To find a volume per atom of 19.73 Å³ within 0.50 Å³ among 10 crystals of three elements, the candidates are calculated one by one with PBE+U in VASP.

The candidates and their known mean atomic mass are listed in the table below.

```json
[
  {"candidate": "K4V2O5", "structure": "C2/c", "mean atomic mass (u)": 30.75},
  {"candidate": "Ni3SiO5", "structure": "P4/nmm", "mean atomic mass (u)": 31.57},
  {"candidate": "Co3PO7", "structure": "R3m", "mean atomic mass (u)": 29.07},
  {"candidate": "Sm2EuS4", "structure": "I-42d", "mean atomic mass (u)": 82.99},
  {"candidate": "CrSO4", "structure": "Pnma", "mean atomic mass (u)": 24.68},
  {"candidate": "Mn2As3O10", "structure": "P2_1/m", "mean atomic mass (u)": 32.98},
  {"candidate": "EuOs12C6", "structure": "R-3m", "mean atomic mass (u)": 131.94},
  {"candidate": "CsCaF3", "structure": "cubic perovskite", "mean atomic mass (u)": 46.00},
  {"candidate": "Cs5Fe3O6", "structure": "I-42d", "mean atomic mass (u)": 66.29},
  {"candidate": "GdIn4Pt", "structure": "Pmma", "mean atomic mass (u)": 135.27}
]
```

Earlier results for crystals of three elements show that those with a higher mean atomic mass mostly have a larger volume per atom. This guides the choice of candidates. Starting with Ni3SiO5, the volume per atom is found to be 10.52 Å³. Too low a value calls for a higher mean atomic mass, so Sm2EuS4 (82.99 u) follows. It gives 22.64 Å³. A straight line through the last two results places the target at a mean atomic mass of about 70.64 u. Of the remaining candidates, Cs5Fe3O6 comes closest with 66.29 u, and it gives 24.09 Å³. Contrary to the rule of thumb, Cs5Fe3O6 lies further from the target than the previous candidate. Other factors besides the mean atomic mass evidently matter, and the search goes on. Because the result is too high, Mn2As3O10 is calculated next. Its mean atomic mass of 32.98 u is lower, and it yields 14.00 Å³. The last two results, joined by a straight line, point to a mean atomic mass of about 51.90 u. CsCaF3, with 46.00 u, is the closest remaining candidate and gives 19.26 Å³. This crystal fulfils the condition, which concludes the search.